How I found the pressure for a chosen band gap in Mg3ZnO4 (R-3m)

I wanted to find the pressure at which Mg3ZnO4 (R-3m) has a band gap of 3.334 eV, give or take 0.020 eV, and used PBEsol in FLEUR to get there. Runs are only possible at 0, 3, 6 and 9 GPa, so I'll stick to those.

At 9 GPa the first calculation gives 3.636 eV.

With the first run placed at one end of the range of settings and its result too high, all remaining candidates lie on a single side. Among them, 3 GPa comes next, and it gives 3.408 eV.

Linearly, the last two runs point to about 1.1 GPa. I used 0 GPa, the nearest available setting, which comes out at 3.285 eV.

So the search ends without a match. The neighbours 0 GPa and 3 GPa straddle 3.334 eV, and neither is close enough. I would report 0 GPa, which gave 3.285 eV, and note that a linear estimate places the target near 1.2 GPa.